At which strain along [100] under uniaxial stress does the mean nearest-neighbour distance of FeF2 (P4_2/mnm) reach 2.039 Å, within 0.001 Å? We answer this with PET-OMat-S calculations in UPET 0.3.1. Runs can be carried out at -1, 0, +1 and +2 % but not in between or beyond these settings.

We start at 0 %, which gives 2.042 Å. So far the value is too high. Since stretching a crystal usually moves its atoms apart, the next run moves to the side that this points to, with -1 %, and gives 2.039 Å. That is within the tolerance, so the search stops here.